### Picking a candidate from crystals that contain hafnium by maximum zone-centre phonon frequency without LO shift

Among 12 crystals that contain hafnium, we want one whose maximum zone-centre phonon frequency without LO shift is 641 cm⁻¹, within 10 cm⁻¹. The maximum zone-centre phonon frequency without LO shift is calculated for each candidate in turn, with PET-MAD-S 1.6 in UPET. For each candidate, the mean nearest-neighbour distance from earlier calculations is listed below.

| candidate | structure | mean nearest-neighbour distance (Å) |
|---|---|---|
| HfRuWC | P-6m2 | 2.3164 |
| ZrHfC2 | P4/mmm | 2.3387 |
| Hf2Mo3C5 | R-3m | 2.2055 |
| HfSiSnC | P3m1 | 2.2671 |
| HfSiGe2 | P3m1 | 2.4631 |
| ZrHfTaSi | Pm | 2.6905 |
| HfAuGe | I4/mmm | 2.6918 |
| HfSnC2 | P-4m2 | 2.1802 |
| HfNF | half-Heusler | 2.2243 |
| Zr3Hf5Si8 | Pm | 2.5682 |
| ScHfN2 | P4/nmm | 2.2168 |
| HfNbW4C6 | P3m1 | 2.1851 |

For crystals that contain hafnium, earlier results point to a trend: as the mean nearest-neighbour distance goes up, the maximum zone-centre phonon frequency without LO shift mostly goes down. So a larger mean nearest-neighbour distance suggests a lower maximum zone-centre phonon frequency without LO shift, and we pick accordingly.

Starting with ZrHfTaSi, we get a maximum zone-centre phonon frequency without LO shift of 421 cm⁻¹.

Below target, so on to HfSiGe2, where the mean nearest-neighbour distance is smaller (2.4631 Å). It gives 380 cm⁻¹.

That went the wrong way. HfSiGe2 does not follow the rule of thumb, which tells us mean nearest-neighbour distance is not all that counts. On with the search. Since the value is too low, we try HfSnC2, which has a smaller mean nearest-neighbour distance of 2.1802 Å. Result: 660 cm⁻¹.

A straight line through the last two results puts the target at a mean nearest-neighbour distance of about 2.1994 Å. Of the crystals left, Hf2Mo3C5 comes nearest, at 2.2055 Å, and it gives 638 cm⁻¹.

This is the crystal we were looking for, so the search stops after four runs.